Among 14 films that contain aluminium, the aim is to find one with a band gap of 3.32 eV, within 0.07 eV. The band gap is calculated with PBE in VASP, one candidate at a time.

For each candidate, earlier calculations provide the mean nearest-neighbour distance. They are summarised below.

```
candidate         crystal structure                    film  mean nearest-neighbour distance (Å)
NbAlO4(100)                    C2/m                  11.7 Å                               1.8711
Al2CO(100)                     Ima2                   7.9 Å                               1.8844
Sc2AlAs3(001)                  Immm                   5.7 Å                               2.6640
AlGa5P6(010)                     Cm                  17.5 Å                               2.3685
Zr9AlCd2(111)                     –  8 Å, Cd at the surface                               3.0168
AlP(110)                zinc blende                  17.4 Å                               2.3651
Al6Sb2AsP3(100)                  C2                   6.1 Å                               2.4222
AlCo(100)                      Pmmn                   5.4 Å                               2.3491
ScAl2GaN4(010)                   Cm                   4.9 Å                               1.8731
TiAlPdAs(100)                Pmn2_1                   5.4 Å                               2.4633
MgAl2N2(11-20)                 R-3m                   6.1 Å                               1.9086
Nb2Al3W3(100)                     –   8 Å, W at the surface                               2.7132
Al2Cu(001)                     C2/m                   4.5 Å                               2.6447
Al2GaAsP2(11-20)               P3m1                   7.9 Å                               2.3694
```

Earlier work on films that contain aluminium links the mean nearest-neighbour distance to the band gap inversely. Where the mean nearest-neighbour distance is larger, the band gap mostly falls. This guides the selection.

The first candidate is Al6Sb2AsP3(100). Its band gap comes out as 0.43 eV. This result is too low. A crystal with a smaller mean nearest-neighbour distance is taken next. This is NbAlO4(100), with a mean nearest-neighbour distance of 1.8711 Å, and it gives 3.29 eV. With 3.29 eV, NbAlO4(100) meets the target. The search ended after two runs.